The aim is to find the strain along [110] under uniaxial stress at which Ba4Sb2O (I4/mmm) has a uniaxial stress of 1.076 GPa, to within 0.100 GPa. Each trial setting is calculated with MACE-MPA-0 using MACE 0.3.16. Runs are available at -3, -1.5, +1.5 and +3 % and at no other settings.

We begin at +1.5 % and obtain 0.758 GPa.

The value obtained so far is too low. Since more stretching needs more tensile stress, the next run uses +3 %, which gives 1.458 GPa.

The target of 1.076 GPa is bracketed by the results of the adjacent settings +1.5 % and +3 %, and neither result lies within the tolerance. This ends the search without a match. The best available is +1.5 %, with 0.758 GPa, while a straight line between the two results gives about +2.2 % as the setting that would reach the target.